Finding the shear strain ε_xy that gives CaO (rock salt) the wanted minimum direct gap

At which shear strain ε_xy does the minimum direct gap of CaO (rock salt) reach 3.92 eV, within 0.01 eV? We answer this with calculations using PBE in the unnamed code. For this question, the runs are limited to 0, +0.29, +0.57, +0.86, +1.14, +1.43, +1.71 and +2 %. Other settings cannot be computed here.

Our first run is at +0.29 %. It gives 4.02 eV. Since the value is too high and we do not yet know which way to go, we add a run at +0.86 %, which gives 3.99 eV. With a straight line through the two latest results, we expect the target near +2.19 %. The nearest setting we have is +2 %, and there we get 3.93 eV. That is close enough to the target of 3.92 eV, so the search stops here after three runs.